## Required strain along [001] under uniaxial stress for a target volume per atom in BaMnPbBi (Imm2)

We need the strain along [001] under uniaxial stress that brings the volume per atom of BaMnPbBi (Imm2) to 33.28 Å³, within 0.02 Å³. Runs are made with PBE in VASP. The calculations cover 0, +1.2, +2.4 and +3.6 %. No other settings are available.

We begin at 0 % and get 33.02 Å³.

The value so far is too low. Since stretching a crystal usually gives it more volume, the next setting is +2.4 %. It gives 33.28 Å³. This is within the tolerance. The search ends after two runs.